**Tuning the lattice parameter a of ZnPbTe2 (P-6m2) by pressure**

This experiment determines, with PBE+D3(BJ) in VASP, the pressure at which ZnPbTe2 (P-6m2) has a lattice parameter a within 0.005 Å of 4.230 Å. No setting other than 0, 0.5, 1, 1.5 and 2 GPa can be used in the runs.

Run 1, at 0 GPa, gives 4.329 Å.

The current result is too high. It is known that pressure usually shortens the lattice parameters, so the search moves to 1 GPa, where the value is 4.282 Å.

On a linear estimate the target lies at about 2.11 GPa. Of the settings available, 2 GPa is nearest. It gives 4.233 Å.

At 2 GPa, with 4.233 Å, the target is met. The search took three runs.